The aim is to find, among 14 crystals of four elements, a crystal whose band gap comes to 3.517 eV within 0.100 eV. The band gap of one candidate at a time is calculated with PBE in GPAW 26.7.0. The crystal structures used here had already been relaxed with PBEsol before these calculations were run. The known mean atomic masses of the candidates are given in the table that follows.

| candidate | structure | mean atomic mass (u) |
|---|---|---|
| In2CuPS2 | I-4m2 | 65 |
| MnBe3Au3Hg | R3 | 109 |
| Ba2Ga2HgO6 | R-3m | 65 |
| BaSrHgBi2 | Ima2 | 169 |
| LuAlGa2O6 | Cm | 44 |
| BaSc2ZrO6 | I-42m | 41 |
| ScZnInO4 | R3m | 41 |
| Al4SbAsP2 | Pm | 46 |
| YAlGa2As4 | Pm | 69 |
| In4SbAs2P | P-42m | 95 |
| Na4TeSeO6 | P3 | 33 |
| YAl2InN4 | P2/m | 39 |
| MgSc2AlAg4 | P4/mmm | 72 |
| Li2PbSbP | P4mm | 75 |

The choice of candidates followed a trend seen in earlier results for crystals of four elements, where a higher mean atomic mass mostly comes with a smaller band gap.

The first candidate is YAlGa2As4, which gives 0.252 eV. That result is too low, so the next candidate is a crystal with a lower mean atomic mass: Na4TeSeO6, whose mean atomic mass is 33 u. It gives 3.535 eV. That result matches the target of 3.517 eV, so this crystal is the one that was sought.